Which of these 12 crystals of three elements has a mean nearest-neighbour distance of 2.4899 Å, within 0.0200 Å? I answered this with PET-OMat-S calculations in UPET, one candidate after another. I already have the mean atomic mass for all candidates, as follows.

| candidate | mean atomic mass (u) |
|---|---|
| ZrAlC2 (P4/mmm) | 35.56 |
| DyFe2Si2 (I4/mmm) | 66.07 |
| V2RuMo (Heusler) | 74.73 |
| CoNi7Si4 (P-3m1) | 48.51 |
| ZnPbS2 (P3m1) | 84.17 |
| Zr7HfSi8 (C2) | 65.11 |
| MnCo2Ge (Heusler) | 61.36 |
| AlIn2N3 (P3m1) | 49.77 |
| LuCrO3 (Pnma) | 54.99 |
| In4Sb3As (P-43m) | 112.44 |
| Ta4VC5 (R-3m) | 83.48 |
| GaInO3 (R3c) | 46.51 |

For crystals of three elements, earlier results suggest that the mean nearest-neighbour distance is mostly larger when the mean atomic mass is higher. I pick the next candidate with this in mind. The first run, on LuCrO3, gives 2.0431 Å. To bring the value up I go to a higher mean atomic mass: ZnPbS2 at 84.17 u gives 2.4902 Å. That matches the target of 2.4899 Å, so the search ends here after two runs.